Goal: a surface energy of 0.840 J/m², within 0.030 J/m², among 11 films with (110) faces that contain antimony. The surface energy comes from PET-MAD-S 1.6 calculations in UPET, one candidate at a time.

Earlier calculations already give the mean nearest-neighbour distance for every candidate. These values are collected in the following table.

| candidate | crystal structure | film | mean nearest-neighbour distance (Å) |
|---|---|---|---|
| YPtSb(110) | half-Heusler | 4.6 Å | 2.6983 |
| K3Sb(110) | Fm-3m | 5.9 Å | 3.5434 |
| InSb(110) | zinc blende | 6.9 Å | 2.8179 |
| Sr2MgSb2(110) | Cmc2_1 | 9.2 Å | 2.9554 |
| InAu3Sb2(110) | I4/mmm | 8.4 Å | 2.7691 |
| GaSb(110) | zinc blende | 13.2 Å | 2.6439 |
| Ba2AgSb(110) | Heusler | 14.8 Å | 3.5516 |
| AlSb(110) | zinc blende | 4.4 Å | 2.6131 |
| BSb(110) | zinc blende | 7.5 Å | 2.2291 |
| CoSbO4(110) | Imma | 8.4 Å | 1.9020 |
| BaZnPdSb2(110) | P4/nmm | 4.8 Å | 2.8236 |

For films with (110) faces that contain antimony, earlier results suggest that a larger mean nearest-neighbour distance mostly goes with a lower surface energy, and the choice of candidates follows this.

The first candidate is Ba2AgSb(110), and its surface energy comes out as 0.497 J/m². The value falls short, so I move to Sr2MgSb2(110), where the mean nearest-neighbour distance is smaller (2.9554 Å). It gives 0.848 J/m². The target is met by Sr2MgSb2(110), with 0.848 J/m², after two runs in all.